Setting the minimum direct gap of ZnO (zinc blende) through the choice of pressure

Using VASP 6.6.1 with G0W0@PBE, we change the pressure for ZnO (zinc blende) until its minimum direct gap lies within 0.006 eV of 1.844 eV. Relaxation of the structures had been done earlier, with PBEsol. Calculations are limited to the settings 0, 1.5, 3 and 6 GPa.

We start at 0 GPa and obtain 1.813 eV. An extreme setting was tried first. Its result falls short of the target, which leaves settings on one side only. Next: 1.5 GPa, with 1.845 eV. The result is close enough to 1.844 eV, and the search ends here.